# TaNbAl2O8 (Pnc2): steering its band gap with the biaxial strain in the (100) plane

The task is to find the biaxial strain in the (100) plane at which TaNbAl2O8 (Pnc2) has a band gap of 3.33 eV, within 0.01 eV. Calculations with r2SCAN, run in VASP 6.6.1, provide the answer. The available runs cover -0.75, 0, +0.75 and +1.5 % and nothing in between.

The first run, at 0 %, gives 3.43 eV. The result lies above the target, and one run cannot tell whether to raise or lower the setting. A second run at +1.5 % probes this and gives 3.33 eV. With the target reached within the tolerance, no further runs are needed. In total the search took two runs.